### Finding the biaxial strain in the (001) plane that gives ZrHfNb2O8 (P-4m2) a chosen density

This search looks for the biaxial strain in the (001) plane that gives ZrHfNb2O8 (P-4m2) a density of 7.70 g/cm³. The tolerance is 0.02 g/cm³. Each run uses PET-MAD-S 1.6 in UPET 0.3.1. Settings are fixed in advance. They are -2, -1, 0, +1 and +2 %, and runs are possible at these only.

The opening run uses 0 %. It yields 7.47 g/cm³.

So far the result is too low. Since stretching a crystal usually lowers its density, the search moves to −1 %. That run gives 7.58 g/cm³.

A straight line through the last two runs reaches the target at about −2.1 %. The nearest available setting is −2 %. It gives 7.69 g/cm³.

The run at −2 % gives 7.69 g/cm³. That meets the target of 7.70 g/cm³. The search took three runs.

This table repeats each run described above. The rows keep the original order.

| strain (%) | density (g/cm³) |
|---|---|
| 0 | 7.47 |
| −1 | 7.58 |
| −2 | 7.69 |